The task is to pick, from 12 crystals of three elements, a crystal whose minimum direct gap is 2.85 eV, within 0.08 eV. The minimum direct gap is computed with PBEsol+U in Quantum ESPRESSO 7.5, one candidate after another.

Here is the volume per atom for each candidate, taken from earlier calculations:

```
candidate,volume per atom (Å³)
MgZnO2 (Pmm2),11.9
ZrTiO4 (I-4m2),12.8
Zn4Se3S (P-43m),21.7
HfTiO4 (I-4m2),12.7
MgTiO3 (R3m),11.7
BaTiSe3 (P3m1),26.4
ScAgO2 (R-3m),13.5
ScAuO2 (R-3m),13.5
Zn3CdSe4 (P-4m2),23.8
MgZnO2 (P3m1),11.9
SnSiO4 (Cmmm),9.9
MgZn3O4 (Pmm2),11.9
```

In crystals of three elements, the volume per atom and minimum direct gap have tended to move in opposite directions in earlier results: a larger volume per atom mostly means a smaller minimum direct gap. That guides the search.

1. The first candidate is ScAgO2, with a minimum direct gap of 2.70 eV.
2. This is too low. Going to a smaller volume per atom leads to HfTiO4, at 12.7 Å³, which gives 2.90 eV.

With this result the crystal counts as a match for 2.85 eV, and no further candidates need to be checked.